Search for the pressure that gives LaYIn2O6 (P3m1) the wanted minimum direct gap

Calculations with HSE06@PBE (GPAW 26.7.0) were used to establish which pressure brings the minimum direct gap of LaYIn2O6 (P3m1) to 3.276 eV, with a tolerance of 0.020 eV. All crystal structures were relaxed beforehand with r2SCAN. At 0, 3, 6 and 9 GPa, and at no other setting, runs could be performed.

The first run, at 6 GPa, gives 3.145 eV. One value that is too low does not indicate how the setting should change, so 9 GPa is tried next and gives 3.271 eV. That is close enough to 3.276 eV, and the search concludes after two runs.